**Finding the biaxial strain in the (0001) plane at which VMoSe2S2 (P-6m2) reaches a wanted maximum atomic spin moment**

For VMoSe2S2 (P-6m2), we ask which biaxial strain in the (0001) plane gives a maximum atomic spin moment of 0.593 μB, with a tolerance of 0.010 μB, and answer it with LDA runs in SIESTA. The crystal structures were relaxed beforehand with PBE+D3(BJ). Runs can be performed at -1.5, -0.75, 0, +0.75 and +1.5 %, but not at any intermediate setting.

We start at -0.75 %, which gives 0.415 μB. The result falls short of the target, and with one point the direction is unclear. At -1.5 % we obtain 0.346 μB. By a linear estimate the target lies near +1.18 %. The nearest setting we can use is +1.5 %, which gives 0.596 μB. The result falls within the tolerance, and no further runs are needed.